The question is which of 10 crystals that contain calcium has a density of 3.870 g/cm³, within 0.100 g/cm³. The density is calculated for one candidate at a time with PBEsol in Quantum ESPRESSO 7.5.

For each candidate, the mean atomic mass is already available:

| candidate | structure | mean atomic mass (u) |
|---|---|---|
| BaCaFeH6 | F-43m | 26.59 |
| Ca2TiGeAs4 | I-4 | 62.54 |
| CaHfO2F2 | R3m | 48.09 |
| Ca2ZnCdO4 | P4/mmm | 40.24 |
| CaLa2FeO6 | R-3 | 46.97 |
| Ca2SnPI3 | P4/mmm | 87.22 |
| Ca4S3O | Pm-3m | 34.06 |
| CaZn3S4 | P3m1 | 45.56 |
| Ba2CaBiN | P4/mmm | 107.55 |
| SrCa3O4 | C2/m | 33.98 |

Since earlier results for crystals that contain calcium show that a higher density is mostly found together with a higher mean atomic mass, the candidates were chosen accordingly. The search begins with CaHfO2F2. Its density comes out as 6.625 g/cm³. To bring the result down, BaCaFeH6 was tried, having a lower mean atomic mass of 26.59 u. It gives 3.894 g/cm³. The result lies within tolerance, so this is the crystal being searched for.